InAgO2 (R-3m): choice of biaxial strain in the (0001) plane for a target elastic constant C33

This entry looks for the biaxial strain in the (0001) plane at which InAgO2 (R-3m) has an elastic constant C33 of 281.01 GPa, within 3.00 GPa. The runs use PBEsol in Quantum ESPRESSO 7.5. Runs are available only at 0, +1.5, +3 and +4.5 %.

The first run, at +1.5 %, gives 300.52 GPa. This is too high. One run does not show which way to go, so a second run is made at +4.5 %. It gives 263.21 GPa. A straight line through the last two runs reaches the target at about +3.1 %. The nearest available setting is +3 %. It gives 281.45 GPa. The result meets the target within the tolerance. No further runs are needed.